Screening crystals of space group Immm for a target band gap

There are 9 crystals of space group Immm. We need one with a band gap of 2.891 eV within 0.100 eV. Each candidate is run separately with PW91 in FLEUR MaX-R8.1. Structures were not relaxed in these runs. They had been relaxed earlier with PBEsol. The search starts from the known mean atomic mass of each crystal, listed here.

| candidate | mean atomic mass (u) |
|---|---|
| AlCo2Ir | 84.27 |
| LuTa2AlO8 | 57.65 |
| Si3GeO8 | 23.74 |
| TiGe3O8 | 32.81 |
| Mg2ZnO3 | 27.00 |
| HfGe3O8 | 43.70 |
| InCd3 | 113.01 |
| Ge3SnO8 | 38.72 |
| CoP4 | 36.57 |

Guide for the choice: among crystals of space group Immm, a higher mean atomic mass has mostly come with a smaller band gap in earlier results.

We start with TiGe3O8. Result: 1.702 eV.

The result is below target. We move to a lower mean atomic mass and pick Si3GeO8 (23.74 u). Result: 3.937 eV.

A linear estimate puts the target at about 27.98 u in mean atomic mass. The nearest candidate left is Mg2ZnO3, with 27.00 u. Result: 2.939 eV.

That matches the target of 2.891 eV. This is the crystal sought.